Task: find the strain along [100] under uniaxial stress that brings the band gap of SiGeO4 (P2_1/c) to 2.748 eV. The result may deviate by 0.006 eV. We compute with PBE in ABINIT. The available settings are -1, -0.5, 0, +0.5 and +1 %. No others can be used.

First run: at 0 %, the value is 2.800 eV. This is too high. One run does not show which way to go. A second run at +0.5 % gives 2.773 eV. The linear estimate from the last two runs is about +0.96 %. We run the nearest setting, +1 %. The result is 2.748 eV. The result is close enough to 2.748 eV. No further run is needed.